Here we search 8 sheets that contain chlorine for an electron affinity of 4.43 eV, allowing 0.09 eV. The calculations use LDA in GPAW and treat one candidate at a time. All structures had first been relaxed with r2SCAN+D3(BJ), and the calculations were then done on those structures.

Earlier calculations provide the band gap of every candidate, which we collect here.

```
candidate                     form  band gap (eV)
AlCl3                 single layer          5.542
CdCl2      turned 180°, Cl over Cd          3.600
AlClO                     2 layers          5.736
YCl3                      2 layers          4.536
MgCl2                 single layer          4.448
BeCl2                     2 layers          6.088
ScAlCl6               single layer          3.686
Cd3Br4Cl2                 2 layers          3.099
```

To choose among the candidates, we use a trend seen in earlier results for sheets that contain chlorine: those with a larger band gap mostly show a smaller electron affinity. The first candidate is CdCl2, and its electron affinity comes out as 4.62 eV. The result is above the target. We therefore choose a candidate with a larger band gap, namely ScAlCl6 at 3.686 eV, and obtain 4.49 eV. With this, the target of 4.43 eV is met, and the search among the crystals ends.